### Effect of share of Si replaced by Ga on the distance to the site's neighbours of Si (C2/m)

Goal: find the share of Si replaced by Ga at which Si (C2/m) has a distance to the site's neighbours of 2.391 Å, within 0.006 Å. We use PBEsol calculations in GPAW. The data set covers 0, 3.12, 6.25 and 12.5 % and no other settings.

At 6.25 %, the first run gives 2.444 Å. Too high. A single run gives no direction, so we try 12.5 %. The result is 2.503 Å.

A linear estimate from the last two runs gives about 0.6 %. We run at the nearest setting, 0 %, and get 2.388 Å. The target is met within the tolerance. The search ends after three runs.